At which pressure does the mean nearest-neighbour distance of Ba2TiSnO6 (P4/mmm) come to 2.156 Å? The tolerance is 0.001 Å. To answer this, I ran rigid-ion Morse calculations in LAMMPS. We were limited to runs at 0, 2, 4 and 6 GPa.

The search begins at 0 GPa. Here the result is 2.173 Å.

So far the result is too high. Since pressure usually brings the atoms closer together, the next setting should be 4 GPa. The run with 4 GPa gives 2.156 Å.

The result matches 2.156 Å within the tolerance. So the search stops after two runs.